To find a basal-plane phonon-limited resistivity at 300 K of 5.07 μΩ cm, within 1.00 μΩ cm, among 11 crystals that contain vanadium, we calculate the basal-plane phonon-limited resistivity at 300 K of single candidates in turn, with PBEsol in the unnamed code. The Drude plasma energy of each candidate is known from earlier calculations and is listed below.

<table>
<tr><th>candidate</th><th>Drude plasma energy (eV)</th></tr>
<tr><td>ZrVB2 (P4/mmm)</td><td>5.834</td></tr>
<tr><td>Ta2VCN2 (P3m1)</td><td>3.687</td></tr>
<tr><td>TaVMoC2 (R3m)</td><td>5.548</td></tr>
<tr><td>TiVB2 (P4/mmm)</td><td>5.957</td></tr>
<tr><td>TiVCN (R3m)</td><td>5.108</td></tr>
<tr><td>TiTaV2Ge2 (P4mm)</td><td>3.695</td></tr>
<tr><td>TaNbVN3 (P-6)</td><td>2.827</td></tr>
<tr><td>HfVB2 (P4/mmm)</td><td>5.910</td></tr>
<tr><td>HfV2C3 (P-3m1)</td><td>3.834</td></tr>
<tr><td>V2CN (P-6m2)</td><td>5.214</td></tr>
<tr><td>NbVMo2 (P4/mmm)</td><td>8.086</td></tr>
</table>

For crystals that contain vanadium, earlier results suggest that Drude plasma energy and basal-plane phonon-limited resistivity at 300 K mostly move in opposite directions. A candidate with a higher Drude plasma energy is therefore likely to have a lower basal-plane phonon-limited resistivity at 300 K, and we choose accordingly.

The first candidate is ZrVB2, and its basal-plane phonon-limited resistivity at 300 K comes out as 9.64 μΩ cm. This is too high, so we turn to a crystal with a higher Drude plasma energy: TiVB2, whose Drude plasma energy is 5.957 eV. It gives 7.27 μΩ cm. Too high, then, and so the next candidate should have a higher Drude plasma energy. We take NbVMo2 (8.086 eV) and find 4.86 μΩ cm. This value is within the tolerance, so this crystal is the one we wanted.